This search goes through 10 crystals of space group P-3m1 that contain ruthenium to find a bulk modulus of 156 GPa within 5 GPa. The calculations use PET-MAD-S 1.6 in UPET, one candidate at a time.

Earlier calculations provide the mean nearest-neighbour distance for every candidate. The following table collects these values.

| candidate | mean nearest-neighbour distance (Å) |
|---|---|
| Sc2AlRu3 | 2.6545 |
| Al6Cu2Ru | 2.5008 |
| Ru3WN4 | 2.0873 |
| HfRu2N3 | 2.1572 |
| Ru2SiGe | 2.5169 |
| AlCu2Ru | 2.5862 |
| Sc3CuRu2 | 2.7612 |
| ScAl2Ru3 | 2.6184 |
| NbAl2Ru3 | 2.6097 |
| Nb4Ru2CN | 2.3233 |

The choice of candidates is guided by earlier results for crystals of space group P-3m1 that contain ruthenium. In these, the bulk modulus is mostly lower when the mean nearest-neighbour distance is larger.

1. The first candidate is ScAl2Ru3, with a bulk modulus of 178 GPa.
2. The result is above the target. A larger mean nearest-neighbour distance is chosen next: Sc2AlRu3, with 2.6545 Å, which gives 154 GPa.

This crystal meets the target within the tolerance. The search is complete.